# Pressure as a control parameter for the bulk modulus of ZrC (rock salt)

At which pressure does ZrC (rock salt) reach a bulk modulus of 253.21 GPa, within 3.00 GPa? We determine this by PBEsol calculations with VASP. Each run must use one of the settings 0, 4, 8, 12 and 16 GPa. Other settings are not available.

Run 1 is made at 0 GPa. Result: 236.57 GPa. The first run used a setting at one end of the available range, and its result came out too low. Only settings on one side are left to try, so the next run uses 4 GPa. It gives 252.48 GPa. That is close enough to the target, and no further run is needed.